The biaxial strain in the (0001) plane that brings the volume per atom of SiGeO4 (P6_3) to 16.726 Å³ ± 0.040 Å³ is sought, using PBE in VASP 6.6.1. Runs are possible only at -3, -2, -1 and 0 %.

Run 1 is at 0 %: 17.028 Å³. The value is too high. Since stretching a crystal usually gives it more volume, the next run uses -1 %, which gives 16.741 Å³. The target is met within the tolerance, which ends the search.